The pressure at which the density of ZrTi4Nb3N8 (R3m) attains 7.298 g/cm³, to within 0.020 g/cm³, is to be determined. For this purpose, calculations are carried out with LDA using the unnamed plane-wave code. The settings open to calculation are restricted to 0, 5, 10 and 20 GPa.

A first calculation is made at 0 GPa, giving 7.091 g/cm³. The value obtained so far is too low. Since pressure raises the density, the next run is made at 5 GPa, which gives 7.197 g/cm³. From a straight line through the two most recent results, the target is expected at about 9.8 GPa. At 10 GPa, the closest setting available, 7.300 g/cm³ is obtained. The deviation from the target of 7.298 g/cm³ is within the tolerance, so the search stops here, after three runs in all.